The question here is which pressure gives Cs3LuBr6 (Fm-3m) a minimum direct gap of 4.47 eV, within 0.01 eV. It is answered by a series of RPBE calculations in SIESTA 5.4.2. The atomic positions and cell shapes were optimized in advance with another method, r2SCAN. Calculations are available only at the settings 0, 0.5, 1 and 1.5 GPa.

At 1.5 GPa, the first calculation yields 4.65 eV.
First run: extreme setting, value too high. Only the settings on one side remain, so 0.5 GPa comes next. Result: 4.54 eV.
From the last two runs, a linear estimate puts the target at roughly -0.14 GPa. At 0 GPa, the nearest setting available, the result is 4.47 eV.
The result falls within the tolerance, which ends the search after three runs.